## Searching crystals of space group R3m for a target longitudinal speed of sound

MACE-MPA-0 calculations in MACE 0.3.16 are run on 13 crystals of space group R3m, one at a time, until one shows a longitudinal speed of sound of 5.88 km/s within 0.10 km/s.

From earlier calculations, the candidates have the following mean nearest-neighbour distances:

```
candidate	mean nearest-neighbour distance (Å)
CoNi2Cu	2.482
SrZrO2	2.164
BiSb6As	2.866
Si2Ge5Sn3	2.517
CsScPBr	2.953
In4SbAsP2	2.627
Cd2TeS	2.660
Zn3Ga2O6	1.982
NbGaC2	2.047
Mg2Zn2CdO5	2.011
YTaW3Mo	2.840
AlGaIn3As5	2.558
Li4CdRh2Pb	2.720
```

Earlier results for crystals of space group R3m show that those with a larger mean nearest-neighbour distance mostly have a lower longitudinal speed of sound. This guides the choice.

Cd2TeS is calculated first and gives 3.38 km/s. This is too low, so the next candidate has a smaller mean nearest-neighbour distance: Zn3Ga2O6, at 1.982 Å. It gives 6.15 km/s. A linear estimate from the last two results places the target near a mean nearest-neighbour distance of 2.048 Å. The closest candidate left is NbGaC2, at 2.047 Å, which yields 5.10 km/s. A straight line through the last two results puts the target at a mean nearest-neighbour distance of about 1.999 Å. Of the remaining candidates, Mg2Zn2CdO5 comes nearest (2.011 Å) and gives 5.79 km/s. The result meets the target, so this crystal ends the search.